### Pressure as a means of setting the lattice parameter c of Ni3Cu3Sn2 (R-3m)

This study seeks the pressure that brings the lattice parameter c of Ni3Cu3Sn2 (R-3m) to 20.5269 Å, within 0.0400 Å, by means of PBEsol calculations with SIESTA. Calculations could be carried out only at 0, 5, 10 and 20 GPa.

An initial calculation at 0 GPa yields 20.8422 Å. The current value is too high. As pressure usually shortens the lattice parameters, the appropriate next setting is 10 GPa, for which the calculation returned 20.4170 Å. The target lies between the results at 0 GPa and 10 GPa, so the next run is made at 5 GPa, between them. It gives 20.6075 Å. Although 5 GPa and 10 GPa are neighbouring settings whose results enclose the target of 20.5269 Å, both remain outside the tolerance. The search therefore ends without a match. The closest result, 20.6075 Å, belongs to 5 GPa, and interpolation suggests that the target would be reached at about 7.1 GPa.